The 11 crystals with the zinc-blende structure are searched for a band gap of 2.9 eV, within 0.1 eV, by calculating one candidate at a time with LDA in Elk. Geometries come from a prior relaxation with PBEsol. The table gives the mean atomic mass, already known, for every candidate.

| candidate | mean atomic mass (u) |
|---|---|
| HgO | 108.29 |
| CdSe | 95.69 |
| GePb | 139.91 |
| CdO | 64.20 |
| ZrC | 51.62 |
| GeSe | 75.80 |
| BP | 20.89 |
| GaSb | 95.74 |
| BeS | 20.54 |
| HfC | 95.25 |
| ZnO | 40.69 |

For crystals with the zinc-blende structure, earlier results link a higher mean atomic mass mostly to a smaller band gap. The search uses this to choose candidates.

Starting with BP gives 1.2 eV.

To bring the value up, BeS with a lower mean atomic mass (20.54 u) is calculated next: 2.9 eV.

The value falls inside the tolerance, so the search stops with this crystal.